Finding the strain along [110] under uniaxial stress that gives Sn4PbS5 (I4/mmm) the wanted density

Using PBEsol in VASP, I search for the strain along [110] under uniaxial stress at which the density of Sn4PbS5 (I4/mmm) equals 5.84 g/cm³, within 0.01 g/cm³. I can only run the calculation at the following settings: -2, -1, 0, +1 and +2 %.

I start with a run at 0 % and obtain 5.82 g/cm³.

My result is too low at this point. Since stretching a crystal usually lowers its density, the next setting should be −2 %. It gives 5.91 g/cm³.

Since the results at −2 % and 0 % fall on either side of the target, I go to −1 %, between the two, and obtain 5.87 g/cm³.

The search ends without a match. −1 % and 0 % are neighbouring settings whose results bracket 5.84 g/cm³, yet both miss the tolerance. I report 0 % as the closest, at 5.82 g/cm³, and a linear interpolation puts the target near −0.4 %.